We search for the strain along [001] under uniaxial stress that brings the uniaxial stress of HfSO (P2_13) to -4.51 GPa within 0.40 GPa, using PET-OMat-S in UPET 0.3.1. The setup permits calculations at -3, -1.5, +1.5 and +3 % and at no other settings.

The first run, at +1.5 %, gives 2.11 GPa.
The current result is too high, and more stretching needs more tensile stress. The search therefore tries -3 % next and obtains -4.31 GPa.
This lies within the tolerance around the target of -4.51 GPa, so the search stops after two runs.